Goal of this workflow: among 8 crystals with the rock-salt structure, find one whose maximum atomic spin moment is within 0.08 μB of 4.16 μB. The candidates are calculated one at a time in SIESTA 5.4.2 at the PBE level.

From earlier calculations, the density of states near the Fermi level of every candidate is already known:

```
candidate  DOS within 0.2 eV of the Fermi level (states/eV per atom)
CrTe                                                             0.4
CrN                                                              1.0
MnO                                                              0.4
MnSe                                                             0.3
FeO                                                              0.7
NiO                                                              0.5
MnS                                                              0.5
CoO                                                              1.9
```

Earlier results for crystals with the rock-salt structure show that those with a higher density of states near the Fermi level mostly have a smaller maximum atomic spin moment. This guides which candidate to try next. We start with NiO, which gives 1.51 μB. We need to go up, so we try MnSe, whose density of states near the Fermi level of 0.3 states/eV per atom is lower. The calculation gives 4.64 μB. We need to come down, so we try CrTe, whose density of states near the Fermi level of 0.4 states/eV per atom is higher. The calculation gives 4.11 μB. This is the crystal we were looking for, and the search ends here.